Question: which biaxial strain in the (001) plane gives InAlSb2 (P-4m2) a mean nearest-neighbour distance of 2.688 Å, to within 0.001 Å? Runs with GPAW at the PBEsol level settle it. We can run at -2.25, -1.5, -0.75 and 0 % and at no other setting.

Starting at 0 %, we obtain 2.708 Å. So far the result is too high, and stretching a crystal usually moves its atoms apart. The search therefore moves to -1.5 %, with 2.694 Å.

From a straight line through the last two runs, the estimate is -2.14 %. The run at -2.25 %, nearest to it, gives 2.688 Å. This lies close enough to the target of 2.688 Å, and the search is complete after three runs.